Share of Mo replaced by Ta and the formation energy of W3Mo3B2P2 (Amm2)

We search for the share of Mo replaced by Ta that brings the formation energy of W3Mo3B2P2 (Amm2) to -0.302 eV/atom within 0.008 eV/atom, using PBEsol in VASP 6.6.1. The setup permits calculations at 0, 33.3, 66.7 and 100 % and at no other settings.

A first calculation at 100 % returns -0.450 eV/atom. Because the first run sits at an end of the range and falls short, the search continues on the one remaining side. Setting 33.3 % follows and yields -0.340 eV/atom. A straight line through the last two runs reaches the target at about 10 %. The nearest available setting is 0 %, which gives -0.299 eV/atom. This is close enough to -0.302 eV/atom to meet the tolerance, so no further runs follow.